YScAlN3 (P3m1): finding the right share of N replaced by Se for a target lattice parameter c

So for YScAlN3 (P3m1), we're looking for the share of N replaced by Se where the lattice parameter c comes out at 7.7930 Å, within 0.0300 Å. The runs are PBE, done in Quantum ESPRESSO 7.5. The choices are 0, 3.7, 8.33 and 16.67 %. Those are the only settings we can run.

The first run is at 16.67 %, and it gives 8.2995 Å.
Too high at the extreme setting. So we can drop that end and look only the other way. 8.33 % is next. The result is 7.9721 Å.
Draw a straight line through the last two runs. It hits the target at about 3.8 %. The nearest setting we can use is 3.7 %. There we get 7.8606 Å.
Put a straight line through those two points. The target sits at roughly 0.9 %. We run 0 %, the nearest setting, and get 7.7721 Å.
That is close enough to 7.7930 Å. The search is done after four runs.